Using LDA in CP2K, we search for the pressure at which the lattice parameter c of ZnCdSeS (P3m1) equals 6.6407 Å, give or take 0.0060 Å. Since calculations could be done at 0, 2, 4 and 6 GPa only, the question must be answered among these values.

The first run, at 0 GPa, gives 6.6882 Å. 4 GPa is the next choice: the value is too high, and pressure usually shortens the lattice parameters. It yields 6.6053 Å. The linear estimate from the last two runs is about 2.3 GPa. The nearest setting we can use is 2 GPa, giving 6.6428 Å. This lies within the tolerance, so 6.6407 Å counts as reached after three runs in total.

Here, in the order they were made, are all the runs discussed above.

```
pressure (GPa)   c (Å)
0               6.6882
4               6.6053
2               6.6428
```